Aim: among 14 films with (010) faces, find one with an ionisation energy of 7.609 eV, within 0.100 eV. Candidates are calculated one by one with PBEsol in VASP 6.6.1. Geometries come from an earlier relaxation with PBE.

Earlier calculations give the following band gap for the candidates.

| candidate | crystal structure | film | band gap (eV) |
|---|---|---|---|
| GeSnN2(010) | Ima2 | 7.8 Å | 1.125 |
| In4SbAsP2(010) | Cm | 10.9 Å | 0.679 |
| YTaO4(010) | P2/c | 11.1 Å | 4.048 |
| SiGeO4(010) | Cc | 13.3 Å | 2.589 |
| AlGaInAs3(010) | Imm2 | 10.4 Å | 0.741 |
| Li2PdO2(010) | Immm | 3.8 Å | 1.219 |
| Ge3TeSeS(010) | Cm | 6.0 Å | 0.649 |
| ZnCdHgTe3(010) | Cm | 9.2 Å | 1.081 |
| SnSiO4(010) | Cmmm | 6.5 Å | 1.522 |
| MgSiP2(010) | Pna2_1 | 12.1 Å | 1.640 |
| HfO2(010) | Pca2_1 | 15.1 Å | 3.547 |
| Al2AsP(010) | Cm | 9.9 Å | 0.849 |
| YSc2AlN4(010) | C2/m | 8.0 Å | 0.929 |
| SiGeSn(010) | Cm | 8.4 Å, H-capped | 1.099 |

Guide for the search: in films with (010) faces, earlier results pair a larger band gap mostly with a higher ionisation energy.

For Ge3TeSeS(010), calculated first, the result is 5.074 eV. Since the value is below the target, SiGeO4(010) follows, with its larger band gap of 2.589 eV. It gives 7.496 eV. Being below the target, this result points to a crystal with a larger band gap. HfO2(010), whose band gap is 3.547 eV, gives 7.092 eV. Against the rule of thumb, HfO2(010) lands further from the target. The band gap alone does not decide the result. A larger band gap should raise the result. Candidate YTaO4(010) (4.048 eV) gives 7.580 eV. The target was 7.609 eV, and this crystal meets it. Search stopped after four runs.